**Search for the biaxial strain in the (0001) plane that gives Pt3Se4S2 (R3) a target in-plane stress**

At which biaxial strain in the (0001) plane does Pt3Se4S2 (R3) have an in-plane stress of -4.0 GPa? A deviation of up to 0.4 GPa is accepted. The search uses PBE+D3(BJ) calculations run in the unnamed code. Calculations can be performed at -2, -1, +1 and +2 % and at no other setting.

At +1 %, the first run gives 2.0 GPa.

The last result was too high. It follows from physics that more stretching needs more tensile stress. The search accordingly proceeds to -1 %. The run gives -2.1 GPa.

A straight line through the last two runs reaches the target at about -1.9 %. The nearest available setting is -2 %. It gives -4.1 GPa.

At -2 % the value is -4.1 GPa. This is close enough to -4.0 GPa. In total, three runs were made.